The task is to find the strain along [001] under uniaxial stress at which the phonon-limited hole mobility at 300 K across the stress of Al2InBN4 (P-42m) reaches 125.4 cm²/(V s), within 2.0 cm²/(V s). We answer this with PBEsol calculations in Quantum ESPRESSO 7.5. The mobility also draws on other calculations: HSE06 bands from VASP, and GGA electron–phonon couplings from Quantum ESPRESSO. In this workflow the setting can take the values -2, -1, 0, +1 and +2 % and nothing in between.

The first run, at 0 %, gives 118.2 cm²/(V s). The result lies below the target. A second run at +1 % is needed to find the direction, and it gives 104.9 cm²/(V s). Drawing a straight line through the last two results, we expect the target near −0.5 %. We run the closest available setting, −1 %, and get 125.8 cm²/(V s). With that, the target is reached within the tolerance and the workflow stops.

The table below lists every run described above, in the order in which it was made.

| strain (%) | phonon-limited hole mobility at 300 K across the stress (cm²/(V s)) |
|---|---|
| 0 | 118.2 |
| 1 | 104.9 |
| −1 | 125.8 |